Search over biaxial strain in the (0001) plane for a set density in Y2C (R-3m)

For Y2C (R-3m), at which biaxial strain in the (0001) plane does the density come to 4.452 g/cm³ within 0.020 g/cm³? This is settled by PBE calculations in Quantum ESPRESSO. For reference, the available settings are 0, +1.5, +3 and +4.5 %, and no others.

A first calculation at 0 % comes out at 4.565 g/cm³.
+1.5 % was chosen next because stretching a crystal usually lowers its density and the last value was too high. It comes out at 4.458 g/cm³.
This meets the target of 4.452 g/cm³ to within the tolerance, and the search ends.